Which biaxial strain in the (001) plane brings the band gap of LaLuAl2O6 (I-42m) to 4.228 eV, within 0.020 eV? r2SCAN calculations in VASP give the answer. Relaxation of the structures was done earlier with PBEsol, not with the method used here. Calculations can be done at -2, -1, 0, +1 and +2 % and at no other settings.

A first run at 0 % yields 4.433 eV. Too high. One run gives no direction, so the second is at −2 %, giving 4.218 eV. With this result inside the tolerance, the search is complete.